Which of 16 crystals of space group P-3m1 has a Young's modulus of 56 GPa, within 3 GPa? I calculate the Young's modulus with PET-OMat-S+D3(BJ) in UPET 0.3.1, one candidate at a time.

Earlier calculations provide the volume per atom for all candidates, as follows.

```
candidate,volume per atom (Å³)
HfTiS4,19.953
Hf2Se3S,23.602
Gd2O3,14.119
Mg2In2Te2Se3,27.703
YIn5N6,13.024
GaInS2,23.883
ZrPt3S8,19.158
Cd2Sb2Te5,29.486
PtSn2S6,20.669
Bi3Te2S,31.461
Hf2CN4,12.187
Mg3Bi2,27.241
ZrHfS4,21.656
BaPb2P2,29.982
ZrSn3Se8,25.531
In2S3,22.290
```

For crystals of space group P-3m1, earlier results link a larger volume per atom to a lower value of Young's modulus in most cases. I pick candidates with this in mind. My first run is for Bi3Te2S, and the result is 41 GPa. Too low, so I move to a smaller volume per atom and pick BaPb2P2 (29.982 Å³). The result is 27 GPa. With BaPb2P2 the result went the wrong way, which shows that the volume per atom is not the only factor. I carry on. To bring the value up, Mg3Bi2 is chosen for its smaller volume per atom of 27.241 Å³. It yields 40 GPa. A straight line through the last two results puts the target at a volume per atom of about 23.867 Å³. Of the candidates left, GaInS2 comes nearest, with 23.883 Å³, and it gives 47 GPa. Drawing a straight line through the last two points, I expect the target near a volume per atom of 19.566 Å³. I take HfTiS4, at 19.953 Å³ the nearest one left, and get 71 GPa. Linear estimate from the last two runs: a volume per atom of about 22.409 Å³. Of those left, In2S3 (22.290 Å³) is nearest and gives 55 GPa. The result lies within the tolerance, so this crystal is the one sought.